## Tuning the lattice parameter c of Al2Ru (Fddd) by share of Al replaced by Ga

This search looks for the share of Al replaced by Ga at which Al2Ru (Fddd) has a lattice parameter c of 8.727 Å, within 0.005 Å. Each run uses PBEsol in VASP 6.6.1. Runs are available only at 0, 25, 50, 75 and 100 %.

The first setting is 0 %. It gives 8.771 Å.

The starting setting was the most extreme one available. Its value exceeded the target. Settings on the far side do not exist, so the search moved the other way. With 25 %, the value is 8.748 Å.

A straight line through the last two results meets the target near 48 %. The run at 50 % gives 8.725 Å.

This value lies close enough to the target of 8.727 Å. The search is complete.